Using PBE in VASP, we calculate the density of 13 crystals that contain tungsten one by one until a value of 11.7 g/cm³, within 0.3 g/cm³, is found. The mean atomic mass, known beforehand for all candidates, is given in the table below.

```
candidate   structure  mean atomic mass (u)
CoNiW2           Pmmm                 121.3
Al7Pt3WMo        P312                  87.8
NbCo6W          P-6m2                  78.8
WAs          wurtzite                 129.4
NbWSi4           Amm2                  64.8
TaWC2            Imma                  97.2
Nb3W            Fm-3m                 115.6
WMo3N4         P6_3mc                  66.0
TaNb4W2Mo3       Amm2                 120.8
Ti2WMoSi8        C222                  50.0
TaWSi2Ge2        P4mm                  94.4
CrWN2           P-3m1                  66.0
TaWSb2          P-6m2                 152.1
```

Earlier results for crystals that contain tungsten show that those with a higher mean atomic mass mostly have a higher density. This guides the choice of candidates. As the first candidate, NbWSi4 has a density of 7.4 g/cm³. To raise the result, we select Nb3W, with a higher mean atomic mass of 115.6 u. Its value is 11.0 g/cm³. A straight line through the two most recent results meets the target at a mean atomic mass near 125.5 u. The nearest remaining candidate, WAs with 129.4 u, gives 12.3 g/cm³. The linear estimate from the last two results places the target near a mean atomic mass of 123.0 u. The closest remaining candidate is CoNiW2, at 121.3 u, which yields 15.2 g/cm³. The value for CoNiW2 lies further from the target than expected from the mean atomic mass. This shows that the mean atomic mass is not all that counts. The search proceeds. To lower the result, we select TaNb4W2Mo3, with a lower mean atomic mass of 120.8 u. Its value is 11.9 g/cm³. This matches the target of 11.7 g/cm³, so the search ends with this crystal.